**Matching the bulk modulus to a target across crystals that contain scandium**

Which of 12 crystals that contain scandium has a bulk modulus of 162.48 GPa, within 4.00 GPa? The bulk modulus is calculated with PET-OMat-S in UPET, one candidate at a time.

The candidates and their formation energies, as obtained in earlier calculations:

| candidate | structure | formation energy (eV/atom) |
|---|---|---|
| Sc2AlGaN4 | P-1 | -1.23 |
| Sc3Ta3Cd2 | P-4m2 | 0.15 |
| YSc4N5 | I4/mmm | -1.89 |
| Sc3SnC | Pm-3m | -0.81 |
| ScNi6C2S2 | Pm | -0.19 |
| ScInN2 | R3m | -0.81 |
| YScInN3 | P-3m1 | -1.13 |
| YSc5N6 | C2/m | -1.91 |
| Sc3Al2GaN6 | P3m1 | -1.35 |
| Sc4Al3N7 | Cm | -1.56 |
| Y3Sc2InN6 | P3m1 | -1.47 |
| Sc2Al3InN6 | C2/m | -1.04 |

Guide for the choice: in earlier results for crystals that contain scandium, the bulk modulus was mostly lower where the formation energy was higher. We start with Sc3Al2GaN6 and obtain 153.56 GPa. Below the target. Next is Y3Sc2InN6, whose formation energy is lower at -1.47 eV/atom, with a result of 164.44 GPa. This crystal is the one sought, and the search ends here.